Goal of this workflow: a mean nearest-neighbour distance of 1.9512 Å (within 0.0004 Å) for Ta2O5 (Cmmm), reached by adjusting the strain along [010] under uniaxial stress. Each run is a PBE calculation in VASP. Calculations are possible at -2, -1, 0, +1 and +2 %, and at no other settings.

The first run, at 0 %, gives 1.9491 Å. So far the value is too low, and stretching a crystal usually moves its atoms apart. That points to +2 % as the next setting, and it gives 1.9533 Å. Drawing a straight line through the last two points puts the target near +1.0 %. We run at +1 %, the closest setting we can use, and get 1.9513 Å. This is within the tolerance of the target, so the search stops here.

For reference, here are all of the runs from this section in the order they were made.

```json
[
  {"strain (%)": 0, "mean nearest-neighbour distance (Å)": 1.9491},
  {"strain (%)": 2, "mean nearest-neighbour distance (Å)": 1.9533},
  {"strain (%)": 1, "mean nearest-neighbour distance (Å)": 1.9513}
]
```